Band gap across films that contain oxygen

Which of 16 films that contain oxygen gives a band gap of 2.99 eV? We accept results within 0.20 eV. Calculations use HSE06 in the unnamed plane-wave code, one candidate at a time. Earlier calculations give the mean nearest-neighbour distance of each candidate. The table below lists them.

\begin{tabular}{lrrr}
\hline
candidate & crystal structure & film & mean nearest-neighbour distance (Å) \\
\hline
LaBiO4(001) & C2/c & 4.1 Å & 2.1279 \\
CaWO4(101) & I4\_1/a & 14.2 Å & 1.8753 \\
ZnAlNO(100) & Pca2\_1 & 5.5 Å & 1.7826 \\
Sr2SnO4(110) & Cmce & 7.8 Å & 2.1013 \\
Mg4VO5(001) & I4/m & 6.4 Å & 2.0856 \\
Ba3ZnN2O(110) & P4/mmm & 5.7 Å & 2.2323 \\
NiWO4(010) & P2/c & 11.2 Å & 1.8333 \\
CuWO4(010) & P2/c & 5.5 Å & 1.8524 \\
Sr2ScBiO6(11-20) & R-3 & 11.6 Å & 2.1108 \\
LaZnPO(100) & P4/nmm & 12.0 Å & 2.3550 \\
Ba2Sn3O8(110) & C2/m & 11.4 Å & 2.1080 \\
TeO2(100) & P2\_12\_12\_1 & 4.3 Å & 1.8767 \\
Nb2Cu3O8(001) & P-1 & 17.3 Å & 1.8812 \\
MgSiO3(110) & Cmcm & 7.7 Å & 1.7551 \\
ZrGe2O6(11-20) & P-31m & 9.8 Å & 1.8629 \\
Sr3SiO(100) & Pnma & 14.1 Å & 2.6390 \\
\hline
\end{tabular}

In earlier results for films that contain oxygen, candidates whose mean nearest-neighbour distance is larger mostly have a band gap that is smaller. We rely on this when choosing.

For Ba2Sn3O8(110), the first candidate, we get 3.60 eV.

The result is above the target. The next candidate should have a larger mean nearest-neighbour distance. We take LaBiO4(001), whose mean nearest-neighbour distance is 2.1279 Å, and get 2.57 eV.

The value falls short. Sr2ScBiO6(11-20) has a smaller mean nearest-neighbour distance, namely 2.1108 Å. We calculate it and get 2.89 eV.

Result: Sr2ScBiO6(11-20) gives 2.89 eV, which meets the target.